# Finding the strain along [001] under uniaxial stress that gives Na2SrGeS4 (I-42m) a target volume per atom

We want to find the strain along [001] under uniaxial stress that brings the volume per atom of Na2SrGeS4 (I-42m) to 23.74 Å³, give or take 0.03 Å³, using r2SCAN in GPAW. Runs can be done at -3, -1.5, 0, +1.5 and +3 %, but not at any setting in between or beyond.

The search begins at +3 %, with a result of 24.43 Å³. The value we have is too high, and we know that stretching a crystal usually gives it more volume. That points us to 0 %. This run gives 24.11 Å³. From a straight line through the two latest results, the target should be reached at about -3.5 %. Running at -3 %, the nearest option, gives 23.74 Å³. This result is close enough, so no further runs are needed.